This section searches for the biaxial strain in the (001) plane that gives InCu6Bi (Pmm2) a volume per atom of 15.519 Å³, with a tolerance of 0.010 Å³. All runs use PET-OMat-S, as implemented in UPET. Calculations are available only at 0, +1.2, +2.4 and +3.6 %.

The search begins at +3.6 %, with a result of 15.600 Å³. The value so far is too high. Since stretching a crystal usually gives it more volume, the next setting is +2.4 %, which gives 15.518 Å³.

This run is within the tolerance, and the search concludes after two runs. Interpolating between the runs gives about +2.41 % for exactly 15.519 Å³.